# Crystals of space group P-3m1 screened for a target elastic constant C33

Which of 13 crystals of space group P-3m1 has an elastic constant C33 of 604.20 GPa, within 20.00 GPa? To answer this, the elastic constant C33 is calculated with SevenNet-0 in SevenNet for one candidate after another. For each candidate, the volume per atom has been calculated before. These values are collected in the table below.

| candidate | volume per atom (Å³) |
|---|---|
| Y2S3 | 23.50 |
| Hf2MoN3 | 11.21 |
| Nb2CrWN4 | 10.46 |
| Ba3V2CdO9 | 13.99 |
| Mg3Sb2 | 26.68 |
| Ba3SeO2 | 26.41 |
| CrMoC2 | 9.68 |
| La2YScO6 | 16.51 |
| Cs2LiFeF6 | 18.33 |
| Mn3CdTe4 | 24.76 |
| Hf2GeO6 | 10.41 |
| Hf2CO | 12.29 |
| HfTa2C3 | 11.64 |

The selection is guided by a trend seen in earlier results for crystals of space group P-3m1: a larger volume per atom mostly comes with a lower elastic constant C33.

The search begins with Cs2LiFeF6. Its elastic constant C33 is 61.19 GPa.

That is too low. A candidate with a smaller volume per atom is needed, so CrMoC2 (9.68 Å³) comes next and gives 598.19 GPa.

That value is close enough to 604.20 GPa, so this crystal is the one sought, found after two runs.